### The shear modulus of crystals that contain nickel and the search for a given value

Which of 14 crystals that contain nickel has a shear modulus of 25.7 GPa, within 2.0 GPa? To find out, I calculated the shear modulus of the candidates one at a time with PBE in CP2K. From earlier calculations, the formation energy of every candidate is already known. The values are as follows.

| candidate | formation energy (eV/atom) |
|---|---|
| Hf2NiRu (Heusler) | -0.614 |
| HfNiSi (half-Heusler) | -0.819 |
| AlNiCu (I4mm) | -0.334 |
| CoNiSi (half-Heusler) | -0.019 |
| CoNi3Sn4 (R3) | 0.123 |
| LuNiP (half-Heusler) | -0.950 |
| TiNiSn (half-Heusler) | -0.478 |
| Ni3PtSiGe3 (Pm) | -0.364 |
| NiW3 (Fm-3m) | 0.266 |
| Ni3SnPbS2 (R-3m) | -0.328 |
| CoNi2Sn6 (I4/mmm) | -0.028 |
| NiPdSi4 (R-3m) | -0.213 |
| TiNiSi2 (P4/mmm) | -0.477 |
| LuNiSb (half-Heusler) | -0.841 |

Earlier results for crystals that contain nickel show that those with a higher formation energy mostly have a lower shear modulus. I used this to guide the choice of candidates. The first calculation, for AlNiCu, gave 37.2 GPa. That is too high, so I took a crystal with a higher formation energy next: NiPdSi4, with a formation energy of -0.213 eV/atom. It gave 22.9 GPa. The last two results, taken on a straight line, point to a formation energy of about -0.237 eV/atom. With -0.328 eV/atom, Ni3SnPbS2 comes nearest of the remaining candidates, and its result was 27.1 GPa. The search can stop here, as this crystal matches the target value, 25.7 GPa.